Calculations with PBE in VASP are used to find the biaxial strain in the (0001) plane at which the mean nearest-neighbour distance of Rb2Sn2O3 (R-3m) comes to 2.3858 Å, within 0.0009 Å. For this question the available settings are -0.5, 0, +0.5 and +1 %. No other values can be computed.

Starting at 0 %, the calculation gives 2.3799 Å. It is known that stretching a crystal usually moves its atoms apart. As the value obtained so far is too low, the search moves to +1 %, and the result there is 2.3916 Å.

Following a straight line through the last two runs, the target lies near +0.50 %. The next run uses +0.5 %, the nearest setting, and gives 2.3857 Å. This is within the tolerance of the target, so the search ends after three runs.